Finding the biaxial strain in the (0001) plane that gives CaCN2 (R-3m) a target elastic constant C11

You vary the biaxial strain in the (0001) plane for CaCN2 (R-3m) until its elastic constant C11 comes to 100.17 GPa within 0.40 GPa. The calculations run in Quantum ESPRESSO with PBEsol. For this task, you pick your runs from -0.75, 0, +0.75 and +1.5 % and from nothing else.

You start at +1.5 % and obtain 97.06 GPa.

The first value is too low, and the setting behind it already lies at the edge of the range. The remaining candidates all lie on one side, and 0 % comes next. It yields 102.98 GPa.

Drawing a straight line through the last two results puts the target near +0.71 %. The run at +0.75 %, the nearest setting, gives 100.00 GPa.

This lies within the tolerance, so the search stops.

For reference, the table below repeats each run from this section in the order in which it was performed.

```
strain (%)  C11 (GPa)
1.5             97.06
0              102.98
0.75           100.00
```